## Crystals that contain iron screened for a target Fermi velocity

Calculations with LDA in SIESTA 5.4.2 are used to search 10 crystals that contain iron. The target is a Fermi velocity of 4.87 ×10⁵ m/s, with a tolerance of 0.08 ×10⁵ m/s. One candidate is calculated at a time. The crystal structures had been relaxed beforehand with PBE.

For every candidate, the mean atomic mass is already known. The table lists it.

| candidate | structure | mean atomic mass (u) |
|---|---|---|
| Fe2CoPd | P4/mmm | 69.3 |
| FeNi3 | C2/m | 58.0 |
| FeCo | Cmmm | 57.4 |
| FeCoNi2 | Cmmm | 58.0 |
| Fe2CoNi | P4/mmm | 57.3 |
| FePd | P4/mmm | 81.1 |
| FeCoNi2 | Pmm2 | 58.0 |
| FeNi3 | Cu3Au type | 58.0 |
| FePd3 | Cu3Au type | 93.8 |
| FePt | P4/mmm | 125.5 |

The choice is guided by a trend. For crystals that contain iron, those with a higher mean atomic mass mostly show a higher Fermi velocity.

The first candidate is FePd. Its Fermi velocity comes out as 4.48 ×10⁵ m/s.

This is too low. The next candidate should have a higher mean atomic mass. We take FePd3, with a mean atomic mass of 93.8 u. It gives 2.93 ×10⁵ m/s.

Against expectation, FePd3 moved away from the target. The mean atomic mass is a useful guide, but not a complete one. We proceed. As the result falls short of the target, the next candidate should have a higher mean atomic mass. FePt, with 125.5 u, yields 4.90 ×10⁵ m/s.

The search is complete after three runs. This is the crystal sought.